The volume per atom of Mg2CrMoO8 (Amm2) depends on the strain along [100] under uniaxial stress. Runs with PBEsol in VASP are used to find where it comes to 12.459 Å³, within 0.009 Å³. Runs can only be done at -2.25, -1.5, -0.75 and 0 %. Nothing in between is available.

Starting at -0.75 %, the calculation returns 12.520 Å³.

We know that stretching a crystal usually gives it more volume. With the value so far too high, the next setting to try is -2.25 %. It gives 12.399 Å³.

From a linear estimate through the last two points, the target lies near -1.51 %. The closest available setting, -1.5 %, yields 12.460 Å³.

This meets the target: at -1.5 %, the value is 12.460 Å³.